This section seeks the pressure at which WGeO5 (I4mm) attains a volume per atom of 15.72 Å³, to within 0.03 Å³, using PBEsol as implemented in ABINIT. Calculations are available only at 0, 1.5, 3, 4.5 and 6 GPa, so the answer can be given only in terms of these settings.

The first setting tried is 0 GPa, which gives 16.07 Å³.
It is established that pressure lowers the volume per atom. As the value found up to this point is too high, the search continued at 1.5 GPa, where the calculation gave 15.89 Å³.
A linear estimate from the two latest runs gives about 2.9 GPa for the target, and the nearest available setting, 3 GPa, produces 15.73 Å³.
With this value inside the tolerance, the search is complete, having taken three runs in total.